**Finding the pressure that gives CdHgTeS (R3m) a target lattice parameter a**

At which pressure does the lattice parameter a of CdHgTeS (R3m) come to 4.358 Å, within 0.002 Å? Calculations with PBEsol in VASP answer the question. A run is possible at 0, 0.5, 1 and 1.5 GPa, and at no setting in between or beyond.

At 0 GPa, the first calculation yields 4.374 Å.

Because the value is too high and pressure usually shortens the lattice parameters, the search chooses 0.5 GPa next. That run returns 4.358 Å. With this result inside the tolerance, the search is complete.